Calculations with PBE+U in VASP, one candidate at a time, should find which of 12 crystals of space group R3m that contain oxygen has a volume per atom of 12.61 Å³ within 0.10 Å³.

The following table shows the mean atomic mass, known in advance for every candidate.

| candidate | mean atomic mass (u) |
|---|---|
| LiCo11O17 | 32.0 |
| V6CdPb2O18 | 41.5 |
| V3AlPb4O13 | 57.9 |
| Co3Ni2AgO8 | 37.9 |
| BaV3O6 | 38.6 |
| LiAl3Co2O8 | 23.8 |
| LiCo2Rh3O8 | 40.1 |
| CdFe4NiO8 | 37.3 |
| Sr4MnRe2O12 | 51.0 |
| Ba4MnOs2O12 | 61.9 |
| Fe2Co3AgO8 | 37.5 |
| KCr11O17 | 30.4 |

Earlier results for crystals of space group R3m that contain oxygen show that those with a higher mean atomic mass mostly have a larger volume per atom, and this guides the choice of the next candidate. Starting with BaV3O6, we find a volume per atom of 11.48 Å³. A higher mean atomic mass should raise the value, so we try Sr4MnRe2O12 (51.0 u) and find 13.96 Å³. The last two points, on a straight line, place the target near a mean atomic mass of 44.2 u. We choose V6CdPb2O18, whose mean atomic mass of 41.5 u comes closest, and obtain 12.65 Å³. The crystal thus fulfils the condition, and the search ends after three runs.